# Tuning the lattice parameter b of SnS (Pnma) by changing the share of S replaced by Te

In this example, the question is at which share of S replaced by Te the lattice parameter b of SnS (Pnma) reaches 3.955 Å, within 0.020 Å. To answer it, we run calculations with r2SCAN+rVV10 in VASP 6.6.1. Before you choose, check which settings are available. The calculations exist only for 0, 12.5, 62.5, 75 and 100 %.

Starting at 62.5 %, the result is 4.255 Å. This value is above the target, and one point alone does not show the direction to move. A second run at 12.5 % gives 4.014 Å.

Using a straight line through the two latest results, the estimate is about 0 %. The closest setting we can use is 0 %, and it yields 3.966 Å. Since this lies within the tolerance, no further runs are needed.